For B4SbAs3 (Cm), we look for the biaxial strain in the (001) plane at which the volume per atom equals 14.4 Å³ within 0.1 Å³. Each run uses PBEsol in Quantum ESPRESSO. The setting must come from the list -3, -2, -1 and 0 %, as these are the only values at which a run is possible.

A first calculation at 0 % returns 14.7 Å³.

So far the value is too high. Given that stretching a crystal usually gives it more volume, the search turns to −1 %, where the calculation yields 14.4 Å³.

The result is close enough to the target of 14.4 Å³, so no further run is needed.